At which strain along [0001] under uniaxial stress does the density of TaWCN (R3m) come to 14.944 g/cm³, within 0.010 g/cm³? We answer this with PET-MAD-S 1.6 calculations in UPET. The search is limited to the settings -3, -1.5, 0, +1.5 and +3 %.

The first run is at 0 %. It gives 15.079 g/cm³. The value so far is too high. We know that stretching a crystal usually lowers its density. The next setting is therefore +3 %. It gives 14.951 g/cm³. This is close enough. The search is complete after two runs.